Among 12 crystals that contain niobium, which one has a formation energy of -0.719 eV/atom (within 0.100 eV/atom)? We compute candidates singly with PBEsol in VASP. The table below lists the mean nearest-neighbour distance for each candidate, taken from earlier calculations.

```
candidate   structure  mean nearest-neighbour distance (Å)
HfNbO4         P2_1/m                                 2.06
KLiTaNbSe6         R3                                 2.54
TiNb2Al9         C2/m                                 2.70
Nb2ZnCdS7          C2                                 2.29
Li3NbTeS3         R3m                                 2.38
ZrNb4CrN6        P3m1                                 2.16
NbAg        NiAs type                                 2.68
Ta2Nb2VN5        Imm2                                 2.12
NbCoRu2        P4/mmm                                 2.67
Ba3Nb2SnO9   P6_3/mmc                                 2.15
Ta5Nb3N8         Amm2                                 2.19
AgNbO3            R3c                                 1.99
```

To choose candidates, we use a trend from earlier results: among crystals that contain niobium, a larger mean nearest-neighbour distance mostly comes with a higher formation energy.

1. A first calculation for Li3NbTeS3 yields -1.001 eV/atom.
2. Too low, so we turn to a larger mean nearest-neighbour distance and pick KLiTaNbSe6 (2.54 Å). The result is -0.744 eV/atom.

With this the target -0.719 eV/atom is reached, and this crystal is our answer. The search uses two runs.